**Adjustment of biaxial strain in the (001) plane to reach a set density for NiPd2PtGe4 (Pm)**

The aim was to find the biaxial strain in the (001) plane at which the density of NiPd2PtGe4 (Pm) reached 10.63 g/cm³, within 0.01 g/cm³. This was determined by calculations with LDA in SIESTA. Only the settings -2.4, -1.6, -0.8 and 0 % were open to calculation.

At 0 %, the starting point, the result was 10.44 g/cm³. The value so far was too low. Since stretching a crystal usually lowers its density, the next run used -1.6 %, which gave 10.57 g/cm³. From the last two runs, a linear estimate placed the target at roughly -2.34 %. The nearest setting available was -2.4 %, which gave 10.63 g/cm³. This lay within the tolerance, and no further settings were tried.